This section looks for a band gap of 2.29 eV among 14 crystals of 5 elements, with a tolerance of 0.09 eV. Calculations use PBE in VASP and are done one by one. The candidates and their known mean atomic mass are listed here.

| candidate | structure | mean atomic mass (u) |
|---|---|---|
| CaZrTiPbO6 | F-43m | 48.2 |
| MgZn2CdSe2S2 | Cmm2 | 61.2 |
| Cs2Y2Cd2TeSe5 | Amm2 | 99.2 |
| NaLi2ZrCuSe4 | P-42m | 56.4 |
| Ba2SrHfTi2O9 | P3m1 | 52.0 |
| Si3GeC2S2O2 | P1 | 27.7 |
| NaSc2AgTe2Se2 | P4/mmm | 79.2 |
| Zn2Hg2TeSeS2 | Pm | 100.3 |
| Ba2Pd4SbAsP2 | I4mm | 95.9 |
| AlGa3In3BN8 | Cm | 44.0 |
| Hf2Sn2TeSe2S5 | P1 | 86.7 |
| ZnCdHg4Te4S2 | P3m1 | 129.6 |
| ZrHfNbNiSi4 | P1 | 66.7 |
| BaSrScNbO6 | P4/nmm | 45.9 |

Earlier results for crystals of 5 elements show that those with a higher mean atomic mass mostly have a smaller band gap. This guides the choice.

A first calculation on Ba2Pd4SbAsP2 gives 0.00 eV. This is too low. A crystal with a lower mean atomic mass is next: Si3GeC2S2O2, with 27.7 u. It gives 2.32 eV. This crystal is the one that was looked for.